Biaxial strain in the (0001) plane needed for a given density in Al3InAs2P2 (R3m)

For Al3InAs2P2 (R3m), the biaxial strain in the (0001) plane is sought at which the density comes to 3.848 g/cm³ (within 0.006 g/cm³). The runs use GFN1-xTB in tblite. Runs are possible only at the following settings: -2.25, -1.5, -0.75 and 0 %.

Starting at 0 %, the result is 3.738 g/cm³.

The result so far is too low. As stretching a crystal usually lowers its density, the search moves to −1.5 %, which yields 3.812 g/cm³.

Drawing a straight line through the last two results puts the target near −2.23 %. The run at −2.25 %, the nearest setting, gives 3.850 g/cm³.

This matches the target of 3.848 g/cm³ within the tolerance, so the search ends after three runs.